Calculations with vdW-DF2 in SIESTA are used to find the biaxial strain in the (001) plane at which the density of states near the Fermi level of Zr2InCoNi (Cmmm) matches 0.65 states/eV per atom, with a tolerance of 0.01 states/eV per atom. Prior to these calculations, the crystal structures were relaxed with PBEsol. Runs were possible at -1.5, -0.75, 0, +0.75 and +1.5 % only, and the discussion below is confined to these settings.

At 0 %, the initial calculation yields a value of 0.70 states/eV per atom. This value is above the target, and a single run does not reveal in which direction the setting should change. A second calculation is therefore made at +0.75 %, giving 0.66 states/eV per atom. This lies within the tolerance, and the search therefore ends after two runs.